For Al5GaN6 (P3m1), the question is which strain along [0001] under uniaxial stress brings the band gap to 3.15 eV, within 0.02 eV. Runs with PBEsol in ABINIT settle it. We are restricted to the settings -2.4, -1.2, 0, +1.2 and +2.4 %, since these are the only ones for which calculations can be run.

At 0 %, the starting point, the result is 3.39 eV. Too high, then. To learn which way the value moves, a second run is made at +2.4 %, yielding 3.15 eV. This lies within the tolerance of the target, so the search ends after two runs.